The question addressed is which of 9 point defects in crystals that contain iron reaches a defect formation energy of 1.18 eV, within 0.07 eV. The defect formation energy is obtained candidate by candidate from PET-OMat-S calculations in UPET. The candidates and their maximum shift of a host atom, as known from earlier calculations, are given in the table below.

| candidate | crystal structure | defect | max. shift of a host atom (Å) |
|---|---|---|---|
| Fe2CoNi4Pd | Pmmm | Ni-on-Fe antisite, cell of 32 atoms | 0.021 |
| FeCoNiPt | P4/mmm | Ni-on-Pt antisite, cell of 32 atoms | 0.058 |
| NaFeAs | P4/nmm | Na vacancy, cell of 23 atoms | 0.096 |
| MnFeNi | I4mm | Ni-on-Mn antisite, cell of 54 atoms | 0.023 |
| Rb4FeSbCl12 | P4/mmm | Cl vacancy (site 2 of 4), cell of 35 atoms | 0.676 |
| Fe2Co3Pt3 | P-4m2 | Fe-on-Co antisite (next to 4 Co, 4 Fe and 4 Pt), cell of 32 atoms | 0.028 |
| FePt | R-3m | Pt vacancy, cell of 31 atoms | 0.049 |
| NbFeSb | half-Heusler | Fe vacancy, cell of 23 atoms | 0.078 |
| Fe3Ni | Fm-3m | Fe vacancy (next to 4 Fe and 4 Ni), cell of 31 atoms | 0.037 |

In earlier results for point defects in crystals that contain iron, the crystals with a larger maximum shift of a host atom mostly also have a higher defect formation energy. The search makes use of this.

For the Ni-on-Mn antisite in MnFeNi, the first candidate, the defect formation energy comes out as −0.23 eV. Since the result is too low, the search moves to a larger maximum shift of a host atom. The candidate the Na vacancy in NaFeAs, whose maximum shift of a host atom is 0.096 Å, gives 0.64 eV. As the result falls short of the target, the next candidate should have a larger maximum shift of a host atom. The Cl vacancy in Rb4FeSbCl12, at 0.676 Å, is chosen and yields 1.17 eV. Accordingly, this is the crystal sought, and the search is concluded.